**Choice of the strain along [001] under uniaxial stress for a prescribed minimum optical phonon frequency of RuGe (CsCl type)**

We determine the strain along [001] under uniaxial stress at which the minimum optical phonon frequency of RuGe (CsCl type) reaches 153 cm⁻¹ within 1 cm⁻¹, using PET-OMat-S calculations in UPET 0.3.1. Calculations are available only at the following settings: -2.4, -1.2, +1.2 and +2.4 %.

The first run, at -2.4 %, gives 162 cm⁻¹. With the first result, obtained at the end of the range, exceeding the target, the remaining candidates all lie on one side. +1.2 % follows and yields 153 cm⁻¹. This agrees with the target within the tolerance. The search ends after two runs.